Searching crystals that contain titanium for a chosen quasiparticle mass enhancement

Among 15 crystals that contain titanium, one with a quasiparticle mass enhancement of 1.41 within 0.01 is the goal. We compute the quasiparticle mass enhancement candidate by candidate with PBEsol+DMFT in w2dynamics. The structures we use had previously been relaxed with a different method, r2SCAN. The calculations assume a paramagnet at 600 K. Earlier calculations supply the maximum lasting d-shell moment for all candidates, and the table below lists them.

| candidate | max. lasting moment of a d shell (μB) |
|---|---|
| ZrTiWSi6 (P2) | 0.06 |
| ZrTiO2 (P321) | 0.05 |
| Ti5S4 (I4/m) | 0.21 |
| Ti6NO2 (P-31m) | 0.13 |
| Ti2CoNi2Si4 (P3m1) | 0.07 |
| Ti2NbWSi4 (Pmm2) | 0.12 |
| TiTa3Si2 (Fmm2) | 0.08 |
| TiB2 (I4_1/amd) | 0.04 |
| Ti2N (CdI2 type) | 0.14 |
| Ti3CN2 (Immm) | 0.09 |
| TiV3Mo8 (P-4m2) | 0.91 |
| HfTiIr6 (Fm-3m) | 0.04 |
| Ti3AlC2 (P6_3/mmc) | 0.07 |
| Zr3Hf4TiO4 (Cm) | 0.08 |
| BaTiSe3 (cubic perovskite) | 0.05 |

The choice follows a trend from earlier results for crystals that contain titanium: those with a larger maximum lasting d-shell moment mostly have a larger quasiparticle mass enhancement.

1. For the first candidate, Ti2CoNi2Si4, the calculation gives 1.13.
2. Too low, so we pick a crystal with a larger maximum lasting d-shell moment. The choice is TiV3Mo8, at 0.91 μB, which gives 1.42.

The search therefore ends with this crystal, after two runs.